Among 10 crystals that contain zinc, a crystal is sought whose minimum direct gap equals 1.6 eV, within 0.1 eV. Each candidate is calculated in turn with PBE in GPAW 26.7.0. The crystal structures were relaxed beforehand with PBEsol.

The mean atomic mass is already known for every candidate and is listed below.

```
candidate            mean atomic mass (u)
MgZnO2 (I4_1/amd)                    30.4
ZnTe (P6_3mc)                        96.5
MgZnSi2O6 (R3)                       24.2
Mg3ZnCd4Te8 (I-4m2)                 100.5
Zn2Cd2Te3Se (C2)                    102.2
Zn4TeSe2S (Pmm2)                     72.4
Y2ZnSe4 (spinel)                     79.9
MgZnAs2O7 (C2)                       32.0
Zn3SeS2 (P3m1)                       56.5
ZnPbS2 (P-4m2)                       84.2
```

Earlier results for crystals that contain zinc show that those with a higher mean atomic mass mostly have a smaller minimum direct gap, and this guides the choice.

For the first candidate, Mg3ZnCd4Te8, the minimum direct gap comes out as 1.3 eV. The value is below the target. Moving to a lower mean atomic mass, the search turns to ZnTe (96.5 u), which gives 1.4 eV. Too low a result leads to ZnPbS2, a candidate with a lower mean atomic mass (84.2 u). The calculation gives 1.6 eV. Since its value falls within the tolerance, this crystal is the one sought.